# Selecting from crystals of space group R-3m that contain palladium by mean nearest-neighbour distance

This search aims to identify, among 12 crystals of space group R-3m that contain palladium, one whose mean nearest-neighbour distance equals 2.65 Å within 0.02 Å. The mean nearest-neighbour distance of each candidate is computed individually with SevenNet-l3i5 in SevenNet 0.13.0. The candidates are listed below together with their mean atomic mass, which is known in advance.

| candidate | mean atomic mass (u) |
|---|---|
| Pd3Bi2Te2 | 142 |
| HfZn2AuPd4 | 116 |
| CoPd | 83 |
| Li2Pd3SeO8 | 39 |
| Pd3Bi2Se2 | 128 |
| CoPdSi2Ge2 | 61 |
| Pd3Bi2O2 | 110 |
| Pd3Bi2S2 | 114 |
| PdPt4 | 177 |
| ScZn2AuPd4 | 100 |
| GaPd3BiS2 | 95 |
| Co2Ni2Pd | 68 |

In earlier results for crystals of space group R-3m that contain palladium, the mean nearest-neighbour distances and mean atomic masses mostly rise together: a higher mean atomic mass goes with a larger mean nearest-neighbour distance. The search draws on this. Beginning with Li2Pd3SeO8, the calculation yields a mean nearest-neighbour distance of 1.94 Å. To bring the result up, a candidate with a higher mean atomic mass is needed. The next calculation is for Pd3Bi2Se2, with a mean atomic mass of 128 u, and gives 2.65 Å. This satisfies the tolerance, so the crystal is the one sought. The search required two runs in total.